**Searching crystals of three elements for a chosen Debye temperature**

Among 14 crystals of three elements, we look for one with a Debye temperature of 490.02 K, within 20.00 K. The Debye temperature is calculated with PET-OMat-S using UPET, for one candidate after another.

Each candidate's mean atomic mass is known in advance. The values are as follows.

<table>
<tr><th>candidate</th><th>mean atomic mass (u)</th></tr>
<tr><td>V3Al3N8 (P-6)</td><td>24.70</td></tr>
<tr><td>HfPdTe4 (P-3m1)</td><td>132.55</td></tr>
<tr><td>AlInAs2 (P3m1)</td><td>72.91</td></tr>
<tr><td>MgCuO2 (Amm2)</td><td>29.96</td></tr>
<tr><td>Fe6CoPd (Amm2)</td><td>62.55</td></tr>
<tr><td>ScReC2 (P6_3/mmc)</td><td>63.80</td></tr>
<tr><td>Cs4Sb3As3 (Cm)</td><td>112.17</td></tr>
<tr><td>Cd6SeS5 (Cm)</td><td>76.14</td></tr>
<tr><td>V3CrO8 (C2/m)</td><td>27.73</td></tr>
<tr><td>Co4Ni5Cu3 (Pmm2)</td><td>59.99</td></tr>
<tr><td>VNiAg (Imm2)</td><td>72.50</td></tr>
<tr><td>Ni7IrSi4 (P-3m1)</td><td>59.62</td></tr>
<tr><td>Co3Ni2Ru (Pmmm)</td><td>65.88</td></tr>
<tr><td>SrGaAg2 (R-3m)</td><td>93.27</td></tr>
</table>

Earlier results for crystals of three elements show that those with a higher mean atomic mass mostly have a lower Debye temperature, and this guides the choice of candidates.

Our first choice is AlInAs2, and its Debye temperature turns out to be 287.31 K. That is too low, so the next candidate should have a lower mean atomic mass: MgCuO2, at 29.96 u. It gives 518.69 K. Too high. Ni7IrSi4, with a higher mean atomic mass of 59.62 u, comes next. It yields 406.99 K. After three runs, it is worth taking stock. The rule behind the search, together with the values computed so far, places the wanted mean atomic mass between 29.96 u and 59.62 u. None of the candidates left to try has a value in that interval, so the search stops at this point. Of the crystals computed, MgCuO2 came closest, at 518.69 K.